**Search among crystals of four elements for a target Debye temperature**

The question is which of 12 crystals of four elements has a Debye temperature of 537 K, within 10 K. The Debye temperature is calculated for one candidate at a time with PET-MAD-S 1.6 in UPET.

From earlier calculations, the following values of volume per atom are available for the candidates:

| candidate | structure | volume per atom (Å³) |
|---|---|---|
| AlGa5As3P3 | Cm | 21.5 |
| Cs2CdPbBr6 | Fm-3m | 37.7 |
| Mg2AlAgS4 | Ama2 | 22.0 |
| AlHgW2O8 | C2/c | 11.6 |
| Al3Ga3AsP5 | Pmm2 | 20.8 |
| AlGaHgSe4 | I-4 | 26.2 |
| Cs2NaLaCl6 | Fm-3m | 33.1 |
| Al5Ga3As4P4 | Cm | 22.1 |
| Y3Al2InN6 | P3m1 | 15.1 |
| Zr2Hf2C3N | R-3m | 12.6 |
| CaAl4PbSe8 | P422 | 25.9 |
| NbWSi2Ge2 | C2/m | 14.8 |

Among crystals of four elements, a larger volume per atom has mostly been found together with a lower Debye temperature in earlier results. The choice of the next candidate was guided by this.

A first calculation for Cs2NaLaCl6 yields 185 K.

Since the value is too low, a smaller volume per atom is looked for. Zr2Hf2C3N (12.6 Å³) is chosen and gives 567 K.

The linear estimate from the last two results is a volume per atom of about 14.2 Å³. The remaining candidate nearest to that is NbWSi2Ge2, at 14.8 Å³, and it gave 536 K.

The search ends with NbWSi2Ge2, where 536 K is found, after three runs in all.